We look for the biaxial strain in the (001) plane at which SrCaTiO4 (I4mm) has a band gap of 2.00 eV, within 0.01 eV. The runs use RPBE in VASP. The crystal structures had been relaxed with PBE beforehand. The set of settings for which results can be obtained is limited to -3, -2, -1 and 0 %.

The search begins at 0 %, where the value is 1.93 eV.
The first run used a setting at one end of the range, and its value was too low. Only settings on one side remain, so the next run uses -2 %. It gives 2.06 eV.
Fitting a straight line to the last two runs gives roughly -1.1 %. The closest setting is -1 %, where the value is 2.00 eV.
The tolerance is met, so no further run is needed.